**Search over share of N replaced by C for a target mean nearest-neighbour distance in HfWN2 (P-6m2)**

The question for this part of the work was at what share of N replaced by C the mean nearest-neighbour distance of HfWN2 (P-6m2) comes to 2.229 Å, within 0.002 Å. We answered it with PET-OMAD-S calculations in UPET. The calculations could only be carried out at 0, 33.3, 50, 83.3 and 100 %, so the answer has to be read from these settings.

Our starting point was 50 %, where the calculation gave 2.205 Å.
That was lower than wanted, but one run could not show which way to go, so we probed at 33.3 % as well and found 2.199 Å.
The last step went the wrong way, so we moved to the other side, to 83.3 %, which gave 2.216 Å.
The last step went in the right direction but not far enough, so we continued further to 100 %, which gave 2.229 Å.
This lies within the tolerance, so the search ended here after four runs.